Determination of the biaxial strain in the (0001) plane that gave KBe2BO3F2 (R32) the wanted volume per atom

Calculations with PBE in ABINIT were run to find the biaxial strain in the (0001) plane that brought the volume per atom of KBe2BO3F2 (R32) to 12.271 Å³ within 0.020 Å³. The calculations could be set up at -2.25, -1.5, -0.75 and 0 % and at no other settings.

At -2.25 %, the initial run yielded 12.132 Å³. Because stretching a crystal usually gives it more volume, and because the value so far was too low, the search continued with -0.75 %. This run gave 12.313 Å³. Since the results at -2.25 % and -0.75 % bracketed the target, the next run was at -1.5 %, between them. This gave 12.222 Å³. The search ended without a match. -1.5 % and -0.75 % were adjacent settings whose results bracketed 12.271 Å³, yet both fell outside the tolerance. -0.75 % came closest at 12.313 Å³, and a straight line between the two results reached the target at roughly -1.10 %.